The search varies the pressure until the lattice parameter a of Al2Ga6TeSe7 (P3m1) matches 3.75 Å within 0.01 Å, using r2SCAN+D3(BJ) in VASP. Runs are possible at 0, 2, 4 and 8 GPa only.

The initial setting is 0 GPa, and the result is 3.79 Å. The value so far is too high. Since pressure usually shortens the lattice parameters, the search moves to 2 GPa, which gives 3.75 Å. With this result inside the tolerance, the search concludes after two runs.